Which of 13 crystals that contain phosphorus has a Debye temperature of 353.4 K, within 8.0 K? To answer this, PET-OMAD-S calculations in UPET were run for one candidate at a time.

The mean atomic mass of each candidate was already known and is listed below.

| candidate | structure | mean atomic mass (u) |
|---|---|---|
| Al5SbAs2P2 | R3m | 46.8 |
| Al4Sb3P | P-43m | 63.0 |
| Ga3AsP2 | P3m1 | 57.7 |
| Ga4SbAsP2 | I-42m | 67.2 |
| In5SbAs2P2 | R3m | 90.8 |
| Al7SbAs5P | R3m | 51.2 |
| ZnIn4P4S | R3m | 68.1 |
| Al2InAsP2 | P3m1 | 50.9 |
| Al3InP4 | Pm | 40.0 |
| GaP | zinc blende | 50.3 |
| In4BiP3 | P-43m | 95.1 |
| Al5As2P3 | R3m | 37.8 |
| Mo3P2C | R32 | 60.3 |

For crystals that contain phosphorus, earlier results indicated that the Debye temperature was mostly lower when the mean atomic mass was higher. Candidates were picked on that basis.

1. The first calculation, for Ga4SbAsP2, returned 330.0 K.
2. Below target, so the search moved to a lower mean atomic mass: Al4Sb3P (63.0 u) gave 305.0 K.
3. The result for Al4Sb3P moved away from the target, against the rule of thumb, so the mean atomic mass was not all that counted. The search continued. Since the value fell short of the target, Al7SbAs5P was chosen for its lower mean atomic mass of 51.2 u. Its result was 357.0 K.

This crystal met the target, so the search stopped here.